## Matching a target mean nearest-neighbour distance within a set of crystals of space group P4/m that contain oxygen

Using PBE in CP2K, we went through 12 crystals of space group P4/m that contain oxygen one candidate at a time, looking for one with a mean nearest-neighbour distance of 2.158 Å, within 0.009 Å. The mean atomic mass is already known for every candidate and is listed below.

```
candidate      mean atomic mass (u)
Li2TaNbO6                        38
Sr2HfSnO6                        57
Li2TaAsO6                        37
Sr4ZrHf2TiO12                    52
Li2TaSbO6                        41
Sr2ZrSnO6                        48
Li2TaVO6                         34
ZrNbPb2O6                        69
HfTiPb2O6                        74
Li2TaPO6                         32
Na2TaNbO6                        42
Sr2ZrNbO6                        46
```

We are guided by earlier results for crystals of space group P4/m that contain oxygen, in which a higher mean atomic mass mostly came with a larger mean nearest-neighbour distance.

For Li2TaAsO6, the first candidate, we obtain 1.975 Å. This is too low, so we turn to a crystal with a higher mean atomic mass: Sr4ZrHf2TiO12, whose mean atomic mass is 52 u. It gives 2.158 Å. This meets the target of 2.158 Å within the tolerance, so the search ends with this crystal.